# Finding the pressure at which CdCu2SiSe2S2 (Fmm2) has the desired volume per atom

This search concerns CdCu2SiSe2S2 (Fmm2): which pressure brings its volume per atom to 20.07 Å³, within 0.02 Å³? Each run is a calculation with PBEsol in the unnamed code. Only the settings 0, 0.5, 1 and 2 GPa are available for runs.

At 0 GPa, the first calculation yields 20.21 Å³. As pressure lowers the volume per atom, and the present result is too high, the setting 1 GPa lies on the appropriate side. Its run gives 19.96 Å³. Drawing a straight line through the last two results places the target at about 0.56 GPa. The run is made at 0.5 GPa, the nearest setting, and gives 20.08 Å³. The result lies within the tolerance of the target value, so the search is complete after three runs.